Finding the biaxial strain in the (0001) plane that gives Al2Ga2InN5 (R3m) a target band gap

Which biaxial strain in the (0001) plane brings the band gap of Al2Ga2InN5 (R3m) to 2.352 eV, within 0.020 eV? The answer is sought with r2SCAN in VASP. The geometries come from an earlier relaxation with LDA. Calculations are available only at the following settings: -2, -1, 0, +1 and +2 %.

We start at -2 % and obtain 2.589 eV. Starting at an extreme setting gave a value above the target. The remaining candidates therefore all lie on one side, and -1 % is tried next. The result is 2.570 eV. Continuing in the same direction, the run at 0 % yields 2.508 eV. From the last two runs, a linear estimate gives about +2.5 %. The closest available setting, +2 %, yields 2.196 eV. A straight line through the last two runs reaches the target at about +1.0 %. The nearest available setting is +1 %, which gives 2.353 eV. Here the result meets the tolerance, and the search ends.

The runs described above are gathered here, with the earliest first.

| strain (%) | band gap (eV) |
|---|---|
| -2 | 2.589 |
| -1 | 2.570 |
| 0 | 2.508 |
| 2 | 2.196 |
| 1 | 2.353 |